## Cs2IBr (P4/mmm): volume per atom against share of Cs replaced by Rb

At which share of Cs replaced by Rb does the volume per atom of Cs2IBr (P4/mmm) reach 40.06 Å³, to within 0.20 Å³? Calculations with PBEsol in VASP answer this. No setting other than 0, 25, 50, 75 and 100 % can be run.

The search begins at 25 %, which gives 41.04 Å³. The value is above the target. With only one run the direction is unclear, so 75 % is tried next, giving 38.80 Å³. Drawing a straight line through the last two results puts the target near 47 %. At 50 %, the nearest available, the value is 40.03 Å³. The result is within the tolerance. The search is complete after three runs.